The mean nearest-neighbour distance of ZrSiC2 (R3m) depends on the strain along [0001] under uniaxial stress. Which strain along [0001] under uniaxial stress gives 1.980 Å, within 0.001 Å? PBE calculations in CP2K 2026.2 are used to find out. Runs are available only at -0.8, 0, +0.8 and +1.6 %.

At +0.8 %, the first run gives 1.985 Å.

The value is too high, and stretching a crystal usually moves its atoms apart. So 0 % comes next. It gives 1.980 Å. That is close enough to 1.980 Å. Search done after two runs.